### Finding the strain along [11-20] under uniaxial stress for a target Fermi velocity in HfBe2 (P6/mmm)

The question is at which strain along [11-20] under uniaxial stress the Fermi velocity of HfBe2 (P6/mmm) reaches 4.822 ×10⁵ m/s, within 0.006 ×10⁵ m/s. Calculations with PBEsol in VASP 6.6.1 answer it. Calculations are available only at 0, +0.75, +1.5 and +2.25 %.

A first calculation at +2.25 % yields 4.746 ×10⁵ m/s. The first run was made at a setting at one end of the range, and its value was too low, so only settings on one side remain. The next run therefore uses +1.5 %, which gives 4.786 ×10⁵ m/s.

The last two runs define a straight line. That line meets the target at about +0.82 %. The next run is at the nearest available setting, +0.75 %, and gives 4.823 ×10⁵ m/s. This value is close enough to 4.822 ×10⁵ m/s. The search ends after three runs.